I want to know at what strain along [11-20] under uniaxial stress the density of AlNi2 (P-3m1) comes to 6.894 g/cm³, within 0.005 g/cm³, and I determine this from SevenNet-0 calculations run in SevenNet 0.13.0. For this check, calculations are possible at 0, +1.5, +3 and +4.5 % only, and I cannot add intermediate settings.

My first setting was 0 %, which gives 6.916 g/cm³. The value so far is too high. Since stretching a crystal usually lowers its density, I moved to +3 %, which gave 6.859 g/cm³. The straight line through the last two results meets the target at about +1.2 %. At +1.5 %, the closest setting, the result is 6.895 g/cm³. That meets the target within tolerance. I ended the search after three runs.